## Tuning the ionisation energy of BaSrO2 (P4/mmm) by thickness of a film with (110) faces

Here we look for the thickness of a film with (110) faces at which the ionisation energy of BaSrO2 (P4/mmm) equals 3.157 eV, within 0.010 eV, based on optB88-vdW calculations in CP2K. The crystal structures were relaxed with PBE before these calculations. Runs are available only at the following settings: 5.4, 8.2, 10.9 and 13.6 Å.

At 8.2 Å, the starting point, the result is 3.352 eV. Too high so far. To find out which way to move, a second run is done at 10.9 Å, with a result of 3.355 eV. The result got further from the target, so the next try is at 5.4 Å, on the other side, with a result of 3.156 eV. This is close enough to 3.157 eV, so no further runs are needed.